### Candidate search by entropy at 298 K across crystals that contain scandium

This memo reports a search among 12 crystals that contain scandium for one with an entropy at 298 K of 35.4 J/(K·mol of atoms), to within 1.0 J/(K·mol of atoms). Candidates are calculated one after another with PBEsol using Quantum ESPRESSO 7.5.

Listed below is the mean atomic mass of each candidate, known in advance.

\begin{tabular}{lrr}
\hline
candidate & structure & mean atomic mass (u) \\
\hline
ScAsO4 & I4\_1/amd & 30.6 \\
Sc3HfN4 & Pm-3m & 46.2 \\
YScB4 & Pmmm & 29.5 \\
MgScAu2 & Heusler & 115.8 \\
ScN & rock salt & 29.5 \\
ScGaPd2 & Heusler & 81.9 \\
ScPO4 & I4\_1/amd & 23.3 \\
LaScO3 & P-6m2 & 46.4 \\
YScAlN3 & P3m1 & 33.8 \\
RbScSe2 & R-3m & 72.1 \\
Sc3ZrRu4 & Im-3m & 78.8 \\
ScIn3N4 & Pm-3m & 55.7 \\
\hline
\end{tabular}

Guided by earlier results for crystals that contain scandium, where a higher mean atomic mass mostly came with a higher entropy at 298 K, the search picks candidates accordingly. ScAsO4 was calculated first and gives 17.7 J/(K·mol of atoms). Too low. Moving to a higher mean atomic mass, the next candidate is Sc3ZrRu4 (78.8 u), which gives 30.9 J/(K·mol of atoms). Since the result falls short, ScGaPd2 is chosen for its higher mean atomic mass of 81.9 u. Result: 38.7 J/(K·mol of atoms). After three runs, the search ends without a candidate. The guiding rule and the data collected place the required mean atomic mass between 78.8 u and 81.9 u, and no remaining untried candidate lies there. Closest result: ScGaPd2, with 38.7 J/(K·mol of atoms).